Selecting a crystal by mean nearest-neighbour distance from crystals that contain copper

The goal is a mean nearest-neighbour distance of 2.1898 Å, with a tolerance of 0.0200 Å. We go through 15 crystals that contain copper one at a time and calculate the mean nearest-neighbour distance with PBE in VASP 6.6.1. The mean atomic mass of each candidate is already known and appears in the table below.

```
candidate              mean atomic mass (u)
Ni2CuO3 (Cmcm)                        38.15
LaCuSeO (P4/nmm)                      74.36
CoCuSn2 (Pmn2_1)                      89.97
Al3CuPtIr (P4mm)                      88.63
ZnCuS4 (P2_1/c)                       42.86
Ba2CuSe3 (P-6)                        95.85
Cu3Sn (P6_3/mmc)                      77.34
Cu3Ge (Cu3Au type)                    65.82
MgCuPCl (Pmm2)                        38.57
CuAgGeSe3 (Cm)                        80.16
Na3Cu3AsN (Pmmm)                      43.57
Mn4FeCo4Ni4Cu3 (I4mm)                 58.55
Co2CuRu (Cm)                          70.62
ZnCu4 (I4/m)                          63.91
Cu3I2Br (Cc)                          87.39
```

The search draws on earlier results for crystals that contain copper, which show that a higher mean atomic mass mostly comes with a larger mean nearest-neighbour distance. The search begins with Co2CuRu. Its mean nearest-neighbour distance comes out at 2.5157 Å. This is too high, so the next candidate has a lower mean atomic mass: Ni2CuO3, at 38.15 u. It gives 2.0529 Å. A linear estimate from the last two results points to a mean atomic mass near 47.75 u. The closest remaining candidate is Na3Cu3AsN, at 43.57 u, and it yields 2.2444 Å. The last two results suggest, by a linear estimate, a mean atomic mass of about 42.02 u, so the next candidate is ZnCuS4 (42.86 u). Its result is 2.1989 Å. This meets the target of 2.1898 Å, and the search stops after four runs.